This section asks which of 15 crystals that contain indium reaches a bulk modulus of 148.37 GPa, to within 5.00 GPa. Candidates are calculated one by one with MACE-MPA-0+D3(BJ) in MACE 0.3.16. Earlier calculations provide the formation energy of the candidates. The following table summarises them.

| candidate | formation energy (eV/atom) |
|---|---|
| YGaInN3 (Cm) | -0.72 |
| In3BiTe5Se (Cm) | -0.26 |
| GaIn4As5 (Imm2) | -0.20 |
| AlGa2In3N6 (P1) | -0.48 |
| InPO4 (I4_1/amd) | -2.21 |
| AlInBAs2P (C222_1) | -0.03 |
| Al5InAs5P (Cm) | -0.40 |
| AlInAg2O4 (P-6m2) | -1.59 |
| In8Se7S (R3m) | -0.52 |
| Lu2GaInO6 (P-3m1) | -2.66 |
| In4SeS3 (P-3m1) | -0.58 |
| Al3In2As3P2 (R3m) | -0.32 |
| In2CdSnO6 (P-3m1) | -1.56 |
| Lu2GaInO6 (R3) | -2.89 |
| Ga2In2Te2SeS (Cm) | -0.43 |

For crystals that contain indium, earlier results link formation energy and bulk modulus. Those with a higher formation energy mostly have a lower bulk modulus. This relation guides the choice. The search starts with YGaInN3, which gives 126.18 GPa. Since the result is too low, In2CdSnO6 is chosen next for its lower formation energy of -1.56 eV/atom. It yields 147.03 GPa. The result meets the target of 148.37 GPa within the tolerance. This crystal is the one sought, and the search ends after two runs.